**Pressure as a control parameter for the density of TiPbS3 (cubic perovskite)**

The question addressed here is the pressure needed for the density of TiPbS3 (cubic perovskite) to reach 5.545 g/cm³ within 0.020 g/cm³. It is answered by PET-OMat-S calculations run in UPET. Calculations are available only at 0, 1.5, 3 and 6 GPa.

The first run, at 0 GPa, gives 5.364 g/cm³.

So far the value is too low. It is known that pressure raises the density. The next run accordingly used 1.5 GPa and obtained 5.461 g/cm³.

A straight line through the last two runs reaches the target at about 2.8 GPa. The nearest available setting is 3 GPa, which gives 5.557 g/cm³.

The result is close enough to 5.545 g/cm³ to lie within the tolerance, so the search stops here.

The table below lists all runs described above in the order in which they were carried out.

| pressure (GPa) | density (g/cm³) |
|---|---|
| 0 | 5.364 |
| 1.5 | 5.461 |
| 3 | 5.557 |